Using LAMMPS 22 Jul 2025 with rigid-ion Morse, we vary the thickness of a film with (001) faces for SnO2 (rutile) until its mean nearest-neighbour distance comes to 1.9453 Å, within 0.0020 Å. Only the settings 4.8, 6.4, 8 and 9.6 Å can be computed, and the search is restricted to them.

A first run at 8 Å yields 1.9672 Å. The first value is too high, and one point gives no direction. The run at 9.6 Å returns 1.9778 Å. Wrong direction: the next run goes to 6.4 Å, on the opposite side, and yields 1.9452 Å. That meets the target of 1.9453 Å within the tolerance. The search ends after three runs.